## Screening of crystals that contain carbon by minimum direct gap

Sought: a crystal among 16 crystals that contain carbon whose minimum direct gap is 1.4 eV, within 0.2 eV. The minimum direct gap is obtained with PBEsol+D3 in SIESTA 5.4.2, for one candidate at a time. The following table gives the known mean atomic mass of each candidate.

| candidate | mean atomic mass (u) |
|---|---|
| CaCO3 (R-3c) | 20.0 |
| Si2PbC3 (P3m1) | 49.9 |
| MgCO3 (R-3c) | 16.9 |
| CdCO3 (R-3c) | 34.5 |
| SiC (wurtzite) | 20.0 |
| CO2 (P3_121) | 14.7 |
| SiC (zinc blende) | 20.0 |
| BaCO3 (R-3c) | 39.5 |
| Si4GeC5 (R3m) | 24.5 |
| Al2CS (P3m1) | 24.5 |
| CaC2 (I4/mmm) | 21.4 |
| SrCO3 (R-3c) | 29.5 |
| CO2 (C2/c) | 14.7 |
| Ge2CO6 (C222) | 28.1 |
| SiPbCS (R3m) | 69.8 |
| CO2 (P6_222) | 14.7 |

Earlier results for crystals that contain carbon show that those with a higher mean atomic mass mostly have a smaller minimum direct gap. This was used to guide the choice of candidates.

For the first candidate, Ge2CO6, a value of 3.0 eV is found.

Since the value is too high, a candidate with a higher mean atomic mass is chosen. BaCO3 (39.5 u) gives 4.5 eV.

The result for BaCO3 has moved away from the target, against the rule of thumb, so the mean atomic mass is not all that counts. The search is continued. With the result too high, SiPbCS is taken next, as its mean atomic mass of 69.8 u is higher. It gives 0.5 eV.

The last value lies below the target. Moving to a lower mean atomic mass, Si2PbC3 (49.9 u) is calculated, and 1.5 eV is obtained.

The target 1.4 eV is thereby met, so this crystal was taken as the one looked for.